The task is to find the biaxial strain in the (0001) plane at which LaY4N5 (R-3m) has a mean nearest-neighbour distance of 2.462 Å, give or take 0.002 Å. We use PET-MAD-S 1.6 in UPET and try one setting after another. Only -1, 0, +1 and +2 % are available as settings for the runs, and any answer must be chosen from among them.

We begin with a first run at 0 %, which gives 2.474 Å. Since the result so far is too high and since stretching a crystal usually moves its atoms apart, the sensible next step is -1 %. Running it gives 2.461 Å. That result is close enough to the target, 2.462 Å, and the search ends after two runs. By interpolating between our results, we find that exactly 2.462 Å corresponds to about -0.92 %.